For CsPbF3 (cubic perovskite), the aim is a volume per atom of 22.849 Å³, within 0.020 Å³. The strain along [001] under uniaxial stress is varied, and each setting is calculated with CHGNet 0.3.0+D3(BJ) in the chgnet package. No settings other than -1, -0.5, 0, +0.5 and +1 % can be run.

Starting at 0 %, the calculation returns 22.997 Å³. Because stretching a crystal usually gives it more volume, the search can respond to a value that is too high in a definite way. It continues with −1 %. That run gives 22.844 Å³. With this value the target is reached within the tolerance. The search is complete. The exact target of 22.849 Å³ would correspond to about −0.967 %, by interpolation between the runs.